**Finding the strain along [110] under uniaxial stress that gives WMoC (I-4m2) the wanted transverse strain**

The transverse strain of WMoC (I-4m2) should come to 0.3 %, within 0.1 %. I searched for the strain along [110] under uniaxial stress that does this, using PBEsol in VASP 6.6.1. Keep in mind that the settings are limited to -1.6, -0.8, +0.8 and +1.6 %.

First I tried +1.6 %. The result was -0.4 %. The value is too low. From physics, a crystal that is stretched in one direction usually shrinks across it. So the next run uses +0.8 %. The result is -0.2 %. That went the right way, but not far enough. Next was -0.8 %, further on. It gave 0.2 %. This lies within the tolerance of the target. The search took three runs.